Finding the strain along [0001] under uniaxial stress that gives Cd4Te2SeS (P3m1) a chosen transverse strain

Goal: a transverse strain of 0.7 % for Cd4Te2SeS (P3m1), within 0.1 %, by choosing the strain along [0001] under uniaxial stress. Method: PBEsol, run in VASP. Only the settings -2, -1, +1 and +2 % are open to us.

We begin at −1 %. The result is 0.3 %.

At this point the value is too low. A known fact helps here: a crystal that is stretched in one direction usually shrinks across it. It points the search toward −2 %. The value for −2 % is 0.7 %.

The result is close enough to 0.7 %. The search is complete after two runs.